# Selection of crystals that contain cobalt with a given density of states near the Fermi level

The aim is to find, among 15 crystals that contain cobalt, one with a density of states near the Fermi level of 1.34 states/eV per atom within 0.04 states/eV per atom. Candidates are calculated one after the other with PBE in SIESTA. The crystal structures were relaxed beforehand with PBEsol.

For all candidates, the mean atomic mass is known in advance:

```
candidate   structure  mean atomic mass (u)
CoNiCu           I4mm                    60
FeCoPt           Imm2                   103
In2Co3Ni         Amm2                    78
AlGaCoPd         P4mm                    66
CoNi6Pt        P4/mmm                    76
FeCoCuPd         Pmmm                    71
CaCo2P2        I4/mmm                    44
SrYCo4C4         F222                    46
ZrCo4Mo         F-43m                    70
FeCo2Ni4Au       Pmm2                    76
CoNiPt2         I-4m2                   127
Co3Cu2           C2/m                    61
Co2Ni5Pt       P4/mmm                    76
CoNiBi2O6        P4mm                    63
CoRuB2          I-4m2                    45
```

Among crystals that contain cobalt, a higher mean atomic mass has mostly gone with a higher density of states near the Fermi level in earlier results, and the search uses this as a guide. Starting with SrYCo4C4, the result is 0.68 states/eV per atom. The value is too low, so we turn to In2Co3Ni, whose mean atomic mass is higher at 78 u. Its result is 1.33 states/eV per atom. This crystal meets the target of 1.34 states/eV per atom within the tolerance, and the search stops.